# Finding the biaxial strain in the (001) plane that gives AlGaSbAs (Pmm2) a target volume per atom

This workflow searches for the biaxial strain in the (001) plane that brings the volume per atom of AlGaSbAs (Pmm2) to 26.33 Å³ (tolerance 0.03 Å³). Each run is a MACE-MPA-0 calculation in MACE 0.3.16. The workflow supports runs at the following settings only: -2.4, -1.6, -0.8 and 0 %.

The search begins with a run at 0 %. The result is 26.54 Å³. Because stretching a crystal usually gives it more volume and the current value is too high, the workflow selects -1.6 % as the next setting. It returns 26.14 Å³.

Drawing a straight line through the two most recent points suggests about -0.84 %. The closest setting that can be used is -0.8 %, yielding 26.34 Å³. This meets the target of 26.33 Å³ within the tolerance, which concludes the search.